## Search over biaxial strain in the (001) plane for a specified strain normal to the plane of AlGa2As2P (Cm)

This entry records a search for the biaxial strain in the (001) plane at which AlGa2As2P (Cm) has a strain normal to the plane of 0.8 %, to within 0.2 %. All runs use PET-OMAD-S in UPET. No settings other than -2, -1, +1 and +2 % could be computed in this series.

A first calculation was made at -2 %. It gave 1.7 %. Since the value so far is too high and a crystal that is stretched in a plane usually gets thinner across it, the search continued with +1 %. This run gave -0.8 %.

According to a linear estimate based on the last two runs, the target lies at about -0.9 %. The nearest possible setting is -1 %, and it gave 0.9 %. This result falls within the accepted tolerance around the target of 0.8 %. No further setting was tested.

A complete record of the runs, arranged in the order in which they were performed, is given below.

```
strain (%)  normal strain (%)
-2                        1.7
1                        -0.8
-1                        0.9
```